**Finding the biaxial strain in the (100) plane at which AgO (I4_1/a) reached a chosen volume per atom**

The aim of this part was to find the biaxial strain in the (100) plane at which the volume per atom of AgO (I4_1/a) reached 12.654 Å³, within 0.010 Å³. To answer this, calculations were run with PET-OMAD-S+D3(BJ) in UPET. For this question, the available settings were -1.5, 0, +1.5 and +3 %, and each run used one of these values.

The search began at +3 %, with a result of 12.852 Å³. At this point the value was too high. From physics, stretching a crystal usually gives it more volume. Following this, 0 % was run next and gave 12.655 Å³. Since this lay within the tolerance, no further runs were needed, and two runs had been made in total.